**Searching crystals that contain arsenic for a given mean nearest-neighbour distance**

The question is which of 12 crystals that contain arsenic reaches a mean nearest-neighbour distance of 2.654 Å, give or take 0.020 Å. Each candidate gets its own PBE+D3 calculation in CP2K 2026.2.

Here's the mean atomic mass of each candidate, which we already know:

```
candidate,structure,mean atomic mass (u)
Al3GaAs2P2,Pm,45
In6AsP5,P3m1,77
GaIn3SbAs3,Pmm2,95
AlGa2InBiSbAs2,Pm,95
Ga3SbAsP,P3m1,73
Al3Ga4SbAs6,I-4m2,67
Al4In8SbAsP10,Cm,64
In6Sb5As,Cm,114
Al5GaAsPN4,P3,31
AlInAsN,Pmm2,58
Al3Ga3Sb4As2,Pm,77
In4SbAs2P,P-42m,95
```

For crystals that contain arsenic, a higher mean atomic mass has mostly gone with a larger mean nearest-neighbour distance in earlier results, so that's a useful guide here. First up is Al5GaAsPN4: 1.985 Å. Since the result is below the target, we pick GaIn3SbAs3 with its higher mean atomic mass of 95 u. That gives 2.636 Å. So the search stops here: this crystal is the one, found after two runs.